# Finding the biaxial strain in the (010) plane that gives Li2H6SeSO10 (P1) a chosen volume per atom

At which biaxial strain in the (010) plane does the volume per atom of Li2H6SeSO10 (P1) reach 10.03 Å³, within 0.02 Å³? PBEsol calculations in the unnamed code answer this. Runs are possible at -0.8, 0, +0.8 and +1.6 %, and at no other setting.

At 0 %, the first calculation yields 9.86 Å³. The current result is too low. We use the fact that stretching a crystal usually gives it more volume and choose +1.6 % as the next setting. This run gives 10.10 Å³. The linear estimate from the last two runs points to about +1.13 %. We run at +0.8 %, the closest available setting, and obtain 9.98 Å³. No available setting meets the tolerance. The neighbours +0.8 % and +1.6 % bracket the target 10.03 Å³, and +0.8 % comes closest with 9.98 Å³. Linear interpolation between them puts the target at about +1.13 %.